For KScHf2O6 (Amm2) we search for the pressure that gives a lattice parameter c of 5.826 Å within 0.010 Å. Each run is an r2SCAN calculation in VASP 6.6.1. Only 0, 5, 10 and 15 GPa are available as settings for a run.

We start at 0 GPa and get 5.919 Å.
The current result is too high. It helps to recall that pressure usually shortens the lattice parameters. Following that, we moved to 5 GPa, with a result of 5.831 Å.
The result lies within the tolerance, and we stop the search at this point.